At which biaxial strain in the (0001) plane does the mean nearest-neighbour distance of TaWSe2S2 (P3m1) reach 2.4789 Å, within 0.0020 Å? Calculations with PBE+D3(BJ) in VASP answer this. The settings available for runs are -3, -1.5, 0, +1.5 and +3 %, and no others.

At -3 %, the first run yields 2.4612 Å. So far the result is too low. Since stretching a crystal usually moves its atoms apart, the next run uses -1.5 %. The result is 2.4701 Å. The last two runs, joined by a straight line, hit the target near 0.0 %. The closest available setting is 0 %, which gives 2.4800 Å. This result meets the target. The search stops after three runs.